**Dependence of the mean nearest-neighbour distance of Ag3AsS4 (Pmn2_1) on thickness of a film with (100) faces**

The thickness of a film with (100) faces at which Ag3AsS4 (Pmn2_1) attains a mean nearest-neighbour distance of 2.252 Å, within 0.002 Å, is sought through calculations with r2SCAN+D3(BJ)-ATM in the unnamed plane-wave code. Values exist only at 3.9, 7.7, 11.6 and 15.5 Å, with no intermediate settings.

The first run, at 15.5 Å, gives 2.300 Å. The next run uses 7.7 Å and gives 2.285 Å. It lies on the only remaining side, because the first run, at an extreme setting, was too high. The last step went the right way but not far enough, so 3.9 Å is next, giving 2.252 Å. The target of 2.252 Å is thus met within the tolerance.